Search among crystals of space group P4/mmm for a crystal with a given minimum direct gap

Candidates from 13 crystals of space group P4/mmm are calculated one by one with MS2 in VASP until one has a minimum direct gap of 4.2 eV within 0.1 eV.

Earlier calculations give the following values of mean nearest-neighbour distance for the candidates.

```
candidate,mean nearest-neighbour distance (Å)
TaInSn2O6,2.142
BaSn2PbO6,2.210
MgZnO2,2.120
Ca3BN3,1.911
Ba2HfGeO6,2.141
Sr2TiSnO6,2.138
SrHf2SnO6,2.216
Ba2TiSnO6,2.170
TaAlSn2O6,2.056
SrCaSn2O6,2.185
ScTaSn2O6,2.130
TaAlPb2O6,2.082
BaSrHf2O6,2.227
```

Since earlier results for crystals of space group P4/mmm show that a larger mean nearest-neighbour distance mostly goes with a larger minimum direct gap, the choice follows this trend. The first candidate, Ba2HfGeO6, gives 2.1 eV. Since the result is too low, we turn to a larger mean nearest-neighbour distance and take BaSrHf2O6 (2.227 Å). It gives 4.2 eV. This is within tolerance: BaSrHf2O6 gives 4.2 eV, found in two runs.